We want to find, among 11 crystals of four elements, one with an effective hole mass of 0.50 mₑ give or take 0.02 mₑ. Each candidate is calculated in turn using GPAW with GLLB-SC. We started from structures that had been relaxed with PBE. For reference, the candidates and their minimum direct gaps from earlier calculations are:

```
candidate          minimum direct gap (eV)
Li2TiPbO4 (I-4m2)                      2.5
MgZnSeS (Pmm2)                         3.6
Zn5CdSe3S3 (P3m1)                      2.1
Ge3TeSeS (P3m1)                        1.0
Ba2MgB6O12 (R-3)                       9.3
KNaTe2H2 (Pm)                          4.5
MgZn2Cd3S6 (P3m1)                      2.8
ScGa2BP4 (Pm)                          1.5
Al4InBN6 (P3m1)                        2.4
GeSnSb4Se8 (P1)                        0.3
AlGaBN3 (P3m1)                         4.9
```

In earlier results for crystals of four elements, the effective hole mass was mostly larger where the minimum direct gap was larger. We use that to pick the next candidate.

For GeSnSb4Se8, the first candidate, we get 0.20 mₑ. We need to go up, so we try Ge3TeSeS, whose minimum direct gap of 1.0 eV is larger. The calculation gives 0.31 mₑ. Going by a straight line through the last two points, the target should sit at a minimum direct gap of about 2.2 eV. The best match still available is Zn5CdSe3S3, with 2.1 eV. Its result is 0.39 mₑ. Drawing a straight line through the two latest results, we expect the target near a minimum direct gap of 3.6 eV. The closest remaining candidate is MgZnSeS (3.6 eV), which gives 0.51 mₑ. This crystal meets the target within the tolerance. The search took four runs in total.